Target: an electron affinity of 1.237 eV ± 0.005 eV for Sr2MgH6 (P-3m1). Parameter varied: thickness of a film with (10-10) faces. Method: PBEsol, VASP. The available settings are limited to 4.7, 9.4, 14.1 and 18.7 Å, and each run uses one of these.

Starting at 4.7 Å, the calculation yields 1.264 eV. The first run used an end setting of the range and its result was too high, so only settings on one side remain. The next is 14.1 Å, which gives 1.176 eV. With the target lying between the results at 4.7 Å and 14.1 Å, a run at 9.4 Å follows, returning 1.238 eV. That lies within the tolerance, and no further runs are needed.